### Which of the germanium-doped crystals that contain nickel has the wanted substitution energy?

Here the question is which of 8 germanium-doped crystals that contain nickel reaches a substitution energy of 0.45 eV, within 0.02 eV. The candidates are calculated with MACE-MPA-0 in MACE 0.3.16, one at a time. The table below lists the distance to the site's neighbours of each candidate, taken from earlier calculations.

| candidate | crystal structure | defect | mean distance to neighbours (Å) |
|---|---|---|---|
| Co3NiSi8 | Pm-3m | Ge-doped, cell of 24 atoms | 2.3728 |
| CoNi3Si4 | R3 | Ge-doped, cell of 32 atoms | 2.5967 |
| Al3NiCuPt | R3m | Ge-doped, cell of 24 atoms | 2.7857 |
| TiNiSi4 | R-3m | Ge-doped, cell of 24 atoms | 2.5516 |
| Al3Ni | Cmmm | Ge-doped, cell of 32 atoms | 2.7302 |
| V6Ni16Si7 | Fm-3m | Ge-doped, cell of 29 atoms | 2.2767 |
| NiSi | Pnma | Ge-doped, cell of 32 atoms | 2.4767 |
| TiNiSi | Pnma | Ge-doped, cell of 24 atoms | 2.5342 |

Among germanium-doped crystals that contain nickel, earlier results show a general pattern: where the distance to the site's neighbours is larger, the substitution energy is mostly lower. This helps guide the search.

We begin with Ge-doped Co3NiSi8. Its substitution energy comes out as 0.63 eV. Too high. Ge-doped NiSi, with a larger distance to the site's neighbours of 2.4767 Å, comes next. It yields 0.45 eV. Since the result lies within the tolerance of the target, this is the crystal we were searching for.